## Selecting from crystals that contain sodium by density

Using r2SCAN+rVV10 in VASP, the density is calculated for candidates from 11 crystals that contain sodium in turn until one lies within 0.200 g/cm³ of 7.552 g/cm³. Known values of mean atomic mass for all candidates are listed here.

| candidate | structure | mean atomic mass (u) |
|---|---|---|
| NaInO | P4/mmm | 51.3 |
| Na2TaNbO6 | R3 | 41.6 |
| RbNaTa2O6 | Amm2 | 56.6 |
| Na2TaNbO6 | C2 | 41.6 |
| NaCNO | R3m | 16.3 |
| NaBiS2 | I4_1/amd | 74.0 |
| K2NaRhF6 | Fm-3m | 31.8 |
| Na2NbSbO6 | R-3 | 35.7 |
| NaAl2As2 | R-3m | 45.4 |
| NaSn2BiO6 | P4/mmm | 56.5 |
| NaInS2 | R-3m | 50.5 |

To steer the search, the trend from earlier results for crystals that contain sodium is used. Where the mean atomic mass is higher, the density is mostly higher as well.

The first calculation, for Na2TaNbO6 (C2), yields a density of 5.228 g/cm³.

To bring the value up, RbNaTa2O6 is calculated next, with a higher mean atomic mass of 56.6 u. It yields 7.438 g/cm³.

This is within the tolerance. The search ends after two runs with this crystal.